Adjusting pressure to reach a chosen minimum direct gap in Li2O (antifluorite)

This search looks for the pressure at which Li2O (antifluorite) reaches a minimum direct gap of 8.83 eV, within 0.05 eV. I ran the calculations with G0W0@PBE in ABINIT. Before these calculations, I relaxed all structures with PBEsol. Calculations can be carried out at 0, 2.5, 5 and 10 GPa and at no other setting.

At 0 GPa, the first result was 7.89 eV.

I started at the end of the available range and got a value that was too low. That leaves only the settings on one side, and I continued with 2.5 GPa, which gave 8.15 eV.

From a straight line through the last two runs I expected the target near 9.0 GPa. The run at 10 GPa, the nearest setting, gave 8.81 eV.

The result lies within the tolerance of the target, so no further runs are needed.